Search over strain along [001] under uniaxial stress for a chosen volume per atom of Al3BP2N2 (P-4m2)

Question: at which strain along [001] under uniaxial stress does the volume per atom of Al3BP2N2 (P-4m2) reach 12.918 Å³, within 0.005 Å³? Answered with PBEsol calculations in Quantum ESPRESSO. Calculations can be done at 0, +0.8, +1.6 and +2.4 % only.

The first run, at 0 %, gives 12.847 Å³.

So far the result is too low. Because stretching a crystal usually gives it more volume, the search moves to +0.8 %. The result there is 12.882 Å³.

The last two points put the target near +1.62 % on a straight line. Run at +1.6 %, the nearest available, gives 12.918 Å³.

This is within the tolerance, so the search ends.